Finding the right thickness of a hydrogen-capped film with (11-20) faces for the minimum direct gap of Ge3Sn (R3m)

We looked for the thickness of a hydrogen-capped film with (11-20) faces that brings the minimum direct gap of Ge3Sn (R3m) to 0.43 eV, with a tolerance of 0.05 eV, using PBE in the unnamed plane-wave code. Our choice was restricted to the settings we could actually run, which were 6.4, 8.5, 10.6 and 12.7 Å.

The run at 12.7 Å comes out at 0.21 eV. The value from the first run, at the extreme setting, was too low. With only one direction left to go, we moved on to 8.5 Å. This run gave 0.69 eV. Since the results at 8.5 Å and 12.7 Å are on either side of the target, the next run is at 10.6 Å, in between. It gives 0.41 eV. This is close enough to 0.43 eV, and we are done after three runs.